Among 11 crystals of space group Cmcm, which one has a density of 3.68 g/cm³, within 0.20 g/cm³? PBEsol calculations in the unnamed code are run for one candidate at a time.

Candidates and their known mean atomic mass:

| candidate | mean atomic mass (u) |
|---|---|
| H6C2SO2 | 9 |
| ZrSi2 | 49 |
| AlO2 | 20 |
| Rb2PdP2 | 68 |
| HfSi2 | 78 |
| PbS | 120 |
| AlCrB | 30 |
| TiSi2 | 35 |
| Ge | 73 |
| Cu2Au | 108 |
| CaIrO3 | 56 |

Among crystals of space group Cmcm, those with a higher mean atomic mass mostly have a higher density. The search uses this.

Run 1 is ZrSi2. Its density comes out as 5.00 g/cm³. Above the target. A lower mean atomic mass is needed, so TiSi2 comes next, with 35 u. Its result is 4.14 g/cm³. A straight line through the last two points meets the target near a mean atomic mass of 28 u. Among those left, AlCrB is nearest with 30 u. Its result is 4.93 g/cm³. AlCrB goes against the rule of thumb. Its result is further from the target. The mean atomic mass alone does not decide. The search continues. Being too high, this result points to a crystal with a lower mean atomic mass. The choice falls on AlO2 (20 u), which yields 3.79 g/cm³. This is the one that was looked for, with the target of 3.68 g/cm³ met.